We want the pressure at which the density of LiCuCl2 (R-3m) comes to 4.114 g/cm³, give or take 0.040 g/cm³. Calculations with PBE in the unnamed plane-wave code should tell us. The choice is restricted to the settings we can actually run, which are 0, 3, 6, 9 and 12 GPa.

First up is 0 GPa, giving 3.426 g/cm³. So far the result is too low. We know that pressure raises the density, so that points to 6 GPa as the next setting. It gives 3.829 g/cm³. A linear estimate from the last two points puts the target near 10.2 GPa, so we run the closest setting, 9 GPa, and get 3.988 g/cm³. A straight line through the last two runs reaches the target at about 11.4 GPa. The nearest available setting is 12 GPa, which gives 4.130 g/cm³. The search ends here, since this is within the tolerance. Total: four runs.